### Tuning the density of Zn2CdP2 (P-42m) by pressure

The task is to find the pressure at which the density of Zn2CdP2 (P-42m) reaches 5.228 g/cm³, within 0.040 g/cm³. This is determined by calculations with WC in SIESTA. Only the settings 0, 5, 10 and 15 GPa can be run.

The search starts at 15 GPa, with a result of 5.994 g/cm³. So far the value is too high. It is known that pressure raises the density. The next setting is therefore 5 GPa, which gives 5.527 g/cm³. A linear estimate from the last two points puts the target near -1.4 GPa. The run at 0 GPa, the closest available setting, gives 5.253 g/cm³. This is within the tolerance, and the search ends.

The following table lists all runs in chronological order.

| pressure (GPa) | density (g/cm³) |
|---|---|
| 15 | 5.994 |
| 5 | 5.527 |
| 0 | 5.253 |